We want the strain along [010] under uniaxial stress that brings the uniaxial stress of PdPtSi2 (Pmn2_1) to 4.1 GPa. A deviation of up to 0.5 GPa is accepted. The runs use PET-MAD-S 1.6, in UPET 0.3.1. Only a fixed set of settings is allowed: -3, -1.5, +1.5 and +3 %.

To begin, we take +1.5 %. This yields 2.2 GPa. So far the value is too low. Since more stretching needs more tensile stress, the search moves to +3 %. The result is 4.1 GPa. This is within the tolerance, so the search ends.